For GeSnSe2 (Pmc2_1), the biaxial strain in the (001) plane is varied until the volume per atom comes to 24.747 Å³, within 0.060 Å³. The calculations use rev-vdW-DF2 in VASP. Calculations are limited to -1.5, -0.75, 0, +0.75 and +1.5 %.

At -0.75 %, the result is 25.011 Å³.

The result so far is too high, and stretching a crystal usually gives it more volume. This points to -1.5 %. Result: 24.715 Å³.

That meets the target of 24.747 Å³. Search complete.

Between the runs, an interpolation puts exactly 24.747 Å³ at about -1.419 %.